Finding the biaxial strain in its plane that gives Hf4Se3S5 (single layer) a desired ionisation energy

Calculations with PBEsol in CP2K are used to determine the biaxial strain in its plane at which Hf4Se3S5 (single layer) reaches an ionisation energy of 5.893 eV, allowing a deviation of 0.020 eV. Calculations are available only at -2.4, -1.2, 0, +1.2 and +2.4 %, so the answer can be given only in terms of these settings.

The first run, at +1.2 %, gives 6.128 eV. This is too high, and a single run does not show in which direction the setting should move, so a second run is made at +2.4 %, giving 6.234 eV. A linear estimate based on the last two runs puts the target near -1.5 %. Since the closest setting available is -1.2 %, the run is made there, with a result of 5.881 eV. With this value inside the tolerance, the search is complete, having taken three runs in total.